Aim: find which of 10 crystals that contain lanthanum reaches a formation energy of −1.3930 eV/atom, give or take 0.1000 eV/atom. Method PBEsol, program GPAW, one crystal at a time.

I collect the mean nearest-neighbour distance of each candidate from earlier calculations in the table below.

| candidate | structure | mean nearest-neighbour distance (Å) |
|---|---|---|
| LaAgSO | P4/nmm | 2.50 |
| LaAlSi2O7 | C2 | 1.72 |
| LaLu2AlO6 | I4/m | 2.00 |
| LaN | rock salt | 2.63 |
| LaAl2BiO6 | Fm-3m | 2.04 |
| LaSi2 | P6/mmm | 2.65 |
| LaLuO3 | P2_1/m | 2.24 |
| NaLaMg4Sb4 | P2/m | 2.92 |
| LaCdCuPd | F-43m | 2.97 |
| CsRbLa2Si8 | C2 | 2.67 |

My choice follows earlier results for crystals that contain lanthanum, in which a larger mean nearest-neighbour distance mostly came with a higher formation energy.

For LaLu2AlO6, the first candidate, the formation energy is −2.9129 eV/atom.

The result is too low. Next is LaAgSO, with a mean nearest-neighbour distance of 2.50 Å, which is larger. It gives −2.0467 eV/atom.

A straight line through the last two results puts the target at a mean nearest-neighbour distance of about 2.88 Å. Of the candidates left, NaLaMg4Sb4 is nearest (2.92 Å), and it gives −0.6222 eV/atom.

Linear estimate: a mean nearest-neighbour distance of about 2.69 Å. Among the remaining crystals CsRbLa2Si8 comes closest at 2.67 Å. It gives −0.1848 eV/atom.

The result for CsRbLa2Si8 moved away from the target, against the rule of thumb, so mean nearest-neighbour distance is not all that counts. I carry on. Since the value is too high, I pick LaN, whose mean nearest-neighbour distance is smaller at 2.63 Å. Result: −1.3659 eV/atom.

This crystal meets the target of −1.3930 eV/atom, and the search is over.